Among 12 crystals that contain sulfur, which one reaches an effective hole mass of 0.49 mₑ, within 0.03 mₑ? Candidates are calculated one by one with RPBE in GPAW. Structures came from an earlier relaxation with PBEsol. Earlier calculations give the band gap of every candidate, listed below.

```
candidate,structure,band gap (eV)
MgPb2SeS2,P-3m1,0.41
FeSeS,P2/m,0.50
Cs2Pt3Se2S2,Fmm2,1.47
CdS,zinc blende,1.33
Zn4TeS3,P3m1,0.47
LaPS4,I-4,1.55
Mg2Pb4TeSe4S,Amm2,0.69
InPS4,I-4,2.48
Au6SbAsS6,R3,1.29
Ge2Pb4TeSe4S,Amm2,0.60
In2SeS,Pmn2_1,0.65
Au3SbS3,R3c,1.03
```

Earlier results for crystals that contain sulfur show that those with a larger band gap mostly have a larger effective hole mass, which helps guide the choice. A first run on LaPS4 yields 0.88 mₑ. Too high. Moving to a smaller band gap, the next candidate is Mg2Pb4TeSe4S at 0.69 eV, giving 0.19 mₑ. Based on a straight line through the previous two results, a band gap of about 1.06 eV should do it. That makes Au3SbS3 (1.03 eV) the best choice left, and it gives 0.50 mₑ. With that, the search is over, since this crystal meets the target within tolerance.